We search 14 crystals that contain cadmium for a volume per atom of 34.64 Å³, allowing 0.90 Å³ either way. One candidate at a time, the volume per atom is calculated with r2SCAN+D4 in VASP. The following table gives the known mean atomic mass for every candidate.

```
candidate           mean atomic mass (u)
Zn4CdSe2S3 (R3m)                      63
CdHgS2 (P-4m2)                        94
CdH2O2 (P-3m1)                        29
ZnCdTe2 (R3m)                        108
CdH2O2 (P3m1)                         29
MgCd2Se3 (P3m1)                       81
CdCl2 (R-3m)                          61
CaCd (CsCl type)                      76
CdSCl (P2_1/m)                        60
ZnCdI2Br2 (Pmm2)                      99
Cd2HgS3 (P3m1)                        87
MgCd2Te2Se (Cm)                       97
Cd2SeS (P4/mmm)                       84
CdSe (zinc blende)                    96
```

Earlier results show that, for crystals that contain cadmium, the volume per atom is mostly larger where the mean atomic mass is higher. This is the rule we use to pick candidates.

1. Our first calculation is for CdH2O2 (P3m1), with a result of 10.29 Å³.
2. The value lies below the target, so we turn to ZnCdI2Br2, whose mean atomic mass of 99 u is higher. It comes out at 34.72 Å³.

So this crystal is the one we were searching for, and we can stop here.